Which of 13 crystals of space group Amm2 has a mean nearest-neighbour distance of 2.1174 Å, within 0.0300 Å? To answer this, candidates are calculated one after another with MACE-MPA-0 in MACE. The mean atomic mass is already known for each candidate and is listed in the table below.

```
candidate     mean atomic mass (u)
Ba2CaTi3O9                   40.16
TiPbSe3                      98.40
NiPt5Si3                    124.26
Hf2Ga3Au3                   144.63
MgCu3O4                      34.87
MnFeNiPdPt4                 132.03
FeNiB                        41.78
HfTiNb2Si8                   53.07
Al2GaInSbAs3                 73.13
ZrSiGe2O6                    36.06
PtRu3Si2Ge2                  87.47
Ta3CN2                       97.15
NaLaHf2S6                    71.12
```

Earlier results for crystals of space group Amm2 show that those with a higher mean atomic mass mostly have a larger mean nearest-neighbour distance. This was used to guide the choice of the next candidate.

For the first candidate, Al2GaInSbAs3, the result is 2.5224 Å. This is too high, so a crystal with a lower mean atomic mass is next: ZrSiGe2O6, whose mean atomic mass is 36.06 u. It gives 1.8369 Å. The last two results give a linear estimate of about 51.23 u for the mean atomic mass. Among the candidates left, HfTiNb2Si8 is closest with 53.07 u, and its result is 2.5234 Å. A straight line through the last two results suggests a mean atomic mass near 43.01 u. Of those remaining, FeNiB (41.78 u) is closest, and it gives 2.1316 Å. The result matches the target of 2.1174 Å within the tolerance, so this crystal is the one sought.